Among 15 crystals that contain magnesium, we search for one with an effective hole mass of 1.48 mₑ, within 0.10 mₑ. Candidates are calculated one at a time with PBE in SIESTA. From earlier calculations, the candidates have the following band gaps.

| candidate | structure | band gap (eV) |
|---|---|---|
| MgSiSb2 | Pna2_1 | 0.830 |
| K2MgHfO4 | C2/m | 3.744 |
| SrMgF4 | R-3m | 5.601 |
| MgZnO2 | Pm | 1.809 |
| Mg3ZnSn2O8 | Pm | 2.225 |
| MgAl2O4 | spinel | 4.988 |
| Mg2Cd2HgTe5 | P3m1 | 0.636 |
| MgNb2SnO8 | Amm2 | 1.858 |
| MgZnCd2O4 | Cm | 0.609 |
| MgZnRh4O8 | F-43m | 0.827 |
| Mg2Cd4SeS5 | P3m1 | 1.600 |
| MgCd2HgTe4 | Cm | 0.775 |
| Mg4ZnTe3S2 | R3m | 1.374 |
| MgBeO2 | P3m1 | 3.808 |
| Mg3Pb2SeS4 | Imm2 | 1.089 |

The choice is guided by earlier results for crystals that contain magnesium: where the band gap is larger, the effective hole mass is mostly larger as well.

1. The effective hole mass of MgAl2O4, the first candidate, comes out as 2.48 mₑ.
2. The result is too high. Next is K2MgHfO4, whose band gap is smaller (3.744 eV), giving 2.06 mₑ.
3. By a straight line through the two latest results, the target lies near a band gap of 2.026 eV. MgNb2SnO8, at 1.858 eV, is nearest and gives 1.51 mₑ.

At 1.51 mₑ, MgNb2SnO8 reaches the target of 1.48 mₑ. In total, three runs were needed.